### Mo (bcc): setting the mean nearest-neighbour distance by means of the share of Mo replaced by In

To determine the share of Mo replaced by In at which Mo (bcc) attains a mean nearest-neighbour distance of 2.979 Å, within 0.030 Å, a series of PBE calculations was carried out in VASP 6.6.1. Only the settings 0, 25, 50, 75 and 100 % can be examined, as the runs are restricted to these values.

The value obtained at 100 %, the starting point, is 3.304 Å. With the first run placed at one end of the range of settings and its result too high, the remaining candidates all lay on one side, and the following run, at 50 %, gave 2.871 Å.

As the target lies between the results for 50 % and 100 %, the intermediate setting 75 % was calculated, with the result 3.042 Å. Between 50 % and 75 %, two adjacent settings among those available, the result passes through the target of 2.979 Å without either one falling within the tolerance. Of these, 75 % is closer, at 3.042 Å, and linear interpolation suggests the target would be met at about 66 %.

A summary of every run described above, listed in chronological order, is provided in the table below.

```
share replaced (%)  mean nearest-neighbour distance (Å)
100                                               3.304
50                                                2.871
75                                                3.042
```